Dependence of the ionisation energy of Si (diamond) on thickness of a hydrogen-capped film with (110) faces

The question addressed is at which thickness of a hydrogen-capped film with (110) faces the ionisation energy of Si (diamond) comes to 4.87 eV, within 0.02 eV. It is answered with rSCAN calculations in GPAW. Runs are possible only at the following settings: 3.8, 5.8, 7.7 and 9.6 Å.

At 3.8 Å, a value of 5.31 eV is obtained in the first run.

7.7 Å was chosen next and gave 4.94 eV. It was selected because the first run, made at an extreme setting, gave a value that was too high, which leaves only the settings on one side.

The direction of the last step was correct, though not sufficient. At 9.6 Å, further along, 4.88 eV is obtained.

This is within the tolerance, and the search ends after three runs.

The runs described above are collected in the following table in chronological order.

```
thickness (Å)  ionisation energy (eV)
3.8                              5.31
7.7                              4.94
9.6                              4.88
```